We want to know the biaxial strain in the (0001) plane at which Ti5Si3C (P6_3/mcm) has a volume per atom of 13.53 Å³, to within 0.02 Å³. The runs below were done with PBEsol in VASP. Keep in mind that runs exist for 0, +0.5, +1 and +1.5 % only.

A first calculation at 0 % yields 13.49 Å³.

The value so far is too low. Since stretching a crystal usually gives it more volume, the next run moves to +0.5 %, which gives 13.59 Å³. Neither 0 % nor +0.5 %, which are adjacent settings, gives a result within the tolerance, although 13.53 Å³ falls between their results. Of the two, 0 % is closer, with 13.49 Å³. A linear estimate places the crossing at about +0.20 %.